For Hf2WMo3N6 (P3m1), we want a volume per atom of 10.16 Å³ (within 0.02 Å³) and ask which biaxial strain in the (0001) plane gives it. Calculations with PBEsol in VASP 6.6.1 were used to find out. The calculations could be done at -2.25, -1.5, -0.75 and 0 % only.

We started at 0 % and got 10.37 Å³.

Our current value is too high. From physics we expect that stretching a crystal usually gives it more volume. Following that, we chose −1.5 %, and it gave 10.15 Å³.

That is within the tolerance, so the search stops here.

If we interpolate between our runs, the value would be exactly 10.16 Å³ at roughly −1.432 %.